## Looking among crystals of three elements for a given volume per atom

Target: a volume per atom of 33.9 Å³ (tolerance 0.8 Å³) among 15 crystals of three elements. I run PET-OMat-S+D3(BJ) in UPET 0.3.1 on one candidate after another. The mean atomic mass of each candidate, known before the search:

| candidate | structure | mean atomic mass (u) |
|---|---|---|
| Al2GaP3 | P3m1 | 36.10 |
| NaRuO2 | R-3m | 39.01 |
| LiIO3 | P6_3 | 36.37 |
| Si3SnC4 | P3m1 | 31.38 |
| Ru4SiGe3 | R3 | 81.28 |
| LiGaCl4 | C2/m | 36.41 |
| Al5As4P | I-4 | 46.56 |
| BiSbS2 | P3m1 | 98.72 |
| Hg4Te3Se | P3m1 | 158.02 |
| CoAsS | P2_13 | 55.30 |
| Cs2HfCl6 | Fm-3m | 73.00 |
| CsVBr3 | P6_3/mmc | 84.71 |
| In3SbP2 | P3m1 | 88.03 |
| Zn3CdS4 | P-43m | 54.60 |
| YScN2 | P4/mmm | 40.47 |

I go by a trend from earlier results for crystals of three elements: the ones with a higher mean atomic mass mostly also have a larger volume per atom.

1. For Al2GaP3, the first candidate, the volume per atom is 20.2 Å³.
2. The result is too low. Next is BiSbS2, with a mean atomic mass of 98.72 u, which is higher. It gives 26.0 Å³.
3. Below target, so I go to Hg4Te3Se, with a higher mean atomic mass of 158.02 u, and get 33.8 Å³.

This crystal meets the target of 33.9 Å³, and the search is over.